Among 14 crystals that contain zinc, one is to be found whose band gap equals 4.092 eV within a tolerance of 0.100 eV. The candidates are calculated one after another, with HSE06@PBE in GPAW. The calculations were performed on structures previously relaxed with PBEsol. For all candidates, the mean atomic mass is known in advance. The values are as follows.

| candidate | structure | mean atomic mass (u) |
|---|---|---|
| MgZnCd2S4 | Pm | 55.34 |
| MgZn3O4 | I-42m | 35.56 |
| ZnCdGeO4 | Pmma | 44.92 |
| ZnCdC2O6 | R-3 | 29.78 |
| Zn2TeSe | Cm | 84.33 |
| MgZn2CdS4 | Cm | 49.46 |
| Nb2ZnCdO7 | Imma | 43.24 |
| ZnSnO2 | P2_1/m | 54.02 |
| Mg5ZnO6 | P31m | 23.57 |
| Zn2CdHgSe4 | Pm | 94.96 |
| ZnBeS2 | P-4m2 | 34.63 |
| Zn3CdSe2S2 | Pm | 66.33 |
| MgZnCd2O4 | Pm | 47.31 |
| Mg2ZnO3 | I4/mmm | 27.00 |

Earlier results for crystals that contain zinc show a tendency for a higher mean atomic mass to go with a smaller band gap, and this tendency guides the search.

A first calculation is made for Nb2ZnCdO7, giving 3.382 eV. This is too low, so a crystal with a lower mean atomic mass is taken next: ZnCdC2O6, whose mean atomic mass is 29.78 u. It gives 5.269 eV. A straight line through the last two results puts the target at a mean atomic mass of about 38.18 u. Of the remaining candidates, MgZn3O4 comes nearest (35.56 u), and it gives 3.117 eV. A straight-line estimate gives a mean atomic mass of approximately 32.94 u for the target. Of the candidates left, ZnBeS2 lies nearest, at 34.63 u, and a value of 4.101 eV is found. This result is within the tolerance of the target, so the search among the crystals is complete.